Which of 10 crystals that contain potassium has a band gap of 3.546 eV, within 0.100 eV? The band gap is calculated for one candidate at a time with r2SCAN+D3(BJ) in VASP. The crystal structures had been relaxed beforehand with r2SCAN. The mean atomic mass of each candidate is already known and is listed below.

| candidate | structure | mean atomic mass (u) |
|---|---|---|
| CsKF2 | P4/mmm | 52.5 |
| Rb3K3Bi2 | P-6m2 | 99.0 |
| K2CuF4 | P2_1/c | 31.1 |
| K2SnI6 | Fm-3m | 106.5 |
| KHg2 | Imma | 146.8 |
| K5NaSe3 | P-62m | 50.6 |
| CsKGe2Br6 | Pm | 79.7 |
| KSbO3 | R-3 | 41.8 |
| K3Ag3Bi2 | P-6m2 | 107.4 |
| K2SnBr6 | Fm-3m | 75.1 |

In earlier results for crystals that contain potassium, the mean atomic mass and the band gap mostly move in opposite directions, so that a higher mean atomic mass tends to accompany a smaller band gap. This informs the choice of candidate.

K2SnI6 is calculated first. Its band gap is 0.284 eV. The value lies below the target. Moving to a lower mean atomic mass, the next choice is KSbO3 (mean atomic mass: 41.8 u), with the result 3.540 eV. This is the crystal that was sought, and the search ends here.